## A wanted elastic constant C11 among crystals that contain aluminium

We calculate the elastic constant C11 of 12 crystals that contain aluminium one after another, with PBE in the unnamed code, until one lands within 9.00 GPa of 75.68 GPa.

Earlier calculations supply the formation energies listed here for all candidates.

```
candidate,structure,formation energy (eV/atom)
BaAl4Si3,P4/mmm,-0.112
Al4Ni3Ag,R-3m,-0.266
HfAl3,I4/mmm,-0.402
AlInAs2,P-4m2,-0.351
AlRu,CsCl type,-0.646
YAlIn2N4,I4/mmm,-0.414
Al2GaN3,P3m1,-1.056
AlGaInAs3,P3m1,-0.335
Ba4TaNbAl2O12,I4/mmm,-2.912
Al5Mo,P6_322,-0.245
Y2AlGaN4,P3m1,-0.989
TaNbAl2Pb4O12,I4/mmm,-2.144
```

Earlier results on crystals that contain aluminium guide the selection. Where the formation energy is higher, the elastic constant C11 is mostly lower.

1. The candidate Al2GaN3 goes first and gives 355.73 GPa.
2. The value is too high. Next comes BaAl4Si3, with a higher formation energy of −0.112 eV/atom, and it gives 71.39 GPa.

This crystal is the one the search looks for, and the search ends after two runs.